For Al5GaN6 (P3m1), I searched for the strain along [0001] under uniaxial stress that gives a volume per atom of 10.78 Å³ within 0.01 Å³, using calculations with PBEsol in Quantum ESPRESSO. Only -1.2, 0, +1.2 and +2.4 % could be used as settings in my runs.

For a starting point I chose 0 %. This gave 10.63 Å³. The value so far was too low. Since stretching a crystal usually gives it more volume, I moved to +2.4 %, which gave 10.79 Å³. The result is within the tolerance, which ended the search after two runs. If I interpolate between the runs, exactly 10.78 Å³ would be reached at about +2.25 %.